We search 13 crystals of space group I4/mmm that contain cobalt for a formation energy of -0.512 eV/atom, allowing 0.040 eV/atom. One candidate at a time is calculated with PBEsol in GPAW 26.7.0. Before the search, the volume per atom of each candidate is known from previous calculations, as listed below.

| candidate | volume per atom (Å³) |
|---|---|
| HfAl8Co4 | 13.5 |
| Fe2CoNi | 10.9 |
| Al2CoIr | 12.5 |
| SrCo2P2 | 16.0 |
| MnCo5Pt2 | 11.9 |
| Ca2CoCl2O2 | 15.5 |
| CoPtMo2 | 13.8 |
| Co2NiCu | 10.7 |
| LaCo2B2 | 12.9 |
| Be12Co | 8.1 |
| HfCo2Si2 | 13.1 |
| LaCo2As2 | 16.7 |
| CoNi3 | 10.4 |

For crystals of space group I4/mmm that contain cobalt, earlier results link volume per atom and formation energy: where the volume per atom is larger, the formation energy is mostly lower. This trend guides the choice.

For the first candidate, SrCo2P2, the result is -0.894 eV/atom.

The result is too low. With a smaller volume per atom of 13.5 Å³, HfAl8Co4 is next and gives -0.502 eV/atom.

This crystal is the one sought, and the search ends.